For CdGeO3 (R-3c), the pressure is varied until the lattice parameter c is within 0.0200 Å of 12.7986 Å. The runs use PET-OMAD-S in UPET. Results can be obtained for 0, 5, 10 and 20 GPa, and for no setting in between or beyond.

At 0 GPa, the first calculation gives 12.9245 Å.

So far the result is too high. It is known that pressure usually shortens the lattice parameters. This points to 10 GPa as the next setting, and it gives 12.6799 Å.

Fitting a straight line to the last two results puts the target near 5.1 GPa. The run is made at 5 GPa, the nearest available setting, giving 12.7947 Å.

This run is within the tolerance. No further settings are tried.